**Finding the biaxial strain in the (0001) plane at which NaCrS2 (R-3m) reaches a chosen density**

The aim here is to find the biaxial strain in the (0001) plane at which the density of NaCrS2 (R-3m) reaches 3.211 g/cm³, within 0.007 g/cm³. This is done with calculations using MACE-MPA-0 in MACE. Only a fixed set of settings is available for the runs, namely -3, -2, -1 and 0 %.

At 0 %, the first calculation gives 3.166 g/cm³. The current result is too low. From physics it is known that stretching a crystal usually lowers its density. Following this, the next run used -2 % and gave 3.251 g/cm³. A straight line through the last two runs reaches the target at about -1.1 %. The nearest setting available is -1 %, which gives 3.208 g/cm³. Since this lies within the tolerance, no further runs are needed.